Which biaxial strain in the (001) plane gives Ca2GeO4 (I4/mmm) a minimum direct gap of 3.90 eV, within 0.01 eV? Each run is a revTPSS calculation in VASP. The available settings are -1.5, -0.75, 0, +0.75 and +1.5 %, and no runs can be made at other values.

The first run, at +1.5 %, gives 3.68 eV. With the first run at one end of the range and its value too low, there is only one direction left to search. 0 % comes next and yields 3.83 eV. The last two points put the target near −0.70 % on a straight line. Run at −0.75 %, the nearest available, gives 3.90 eV. That lies close enough to the target of 3.90 eV, and the search stops here after three runs.